Which of 16 crystals of three elements has a mean nearest-neighbour distance of 1.554 Å, within 0.040 Å? To answer this, we run MACE-MPA-0 calculations in MACE, one candidate at a time. Each candidate comes with a known mean atomic mass, listed in the table below.

| candidate | structure | mean atomic mass (u) |
|---|---|---|
| Sr3V2O8 | R-3m | 37.90 |
| Rb2PbO3 | Cmcm | 71.02 |
| LuTaO4 | Pnc2 | 69.99 |
| AlPO4 | P3_121 | 20.33 |
| Ta8C3N5 | Pmm2 | 97.10 |
| V3WO8 | Cmmm | 38.72 |
| PdIr3Si8 | Cmmm | 75.65 |
| Ta3NbS10 | Pmm2 | 68.31 |
| TiFeTe | half-Heusler | 77.10 |
| ZrHfZn2 | P4mm | 100.12 |
| InP3O9 | Cc | 27.06 |
| Co3NiSi8 | C2/m | 38.35 |
| LaGaO3 | I4/mcm | 51.33 |
| HfNbN2 | Pmmn | 74.85 |
| Ta5W5N12 | P321 | 90.55 |
| SnSiO4 | P321 | 35.13 |

Earlier results show a trend for crystals of three elements. When their mean atomic mass is higher, their mean nearest-neighbour distance is mostly larger as well, so I let this guide the choice.

We begin the search with Ta5W5N12. Its mean nearest-neighbour distance comes out as 2.083 Å. This is above the target, so we pick a crystal with a lower mean atomic mass next: LaGaO3, with a mean atomic mass of 51.33 u. It gives 2.091 Å. Against the rule of thumb, LaGaO3 takes us further from the target. The mean atomic mass alone does not decide the outcome, and we go on. To bring the result down, we look for a crystal with a lower mean atomic mass. AlPO4, at 20.33 u, gives 1.574 Å. The result falls within the tolerance, so this is the crystal the search is after.